Find, with PBEsol in Quantum ESPRESSO, the biaxial strain in the (110) plane that gives BP (zinc blende) a Young's modulus of 380.67 GPa within 1.00 GPa. Runs are possible only at -0.75, 0, +0.75 and +1.5 %.

Start at +0.75 %, which gives 361.17 GPa. The value falls short of the target. A second run at 0 %, to find the direction, gives 370.70 GPa.

Drawing a straight line through the last two results gives roughly -0.78 %. The closest setting, -0.75 %, yields 380.08 GPa. This matches 380.67 GPa within the tolerance. The search ends after three runs.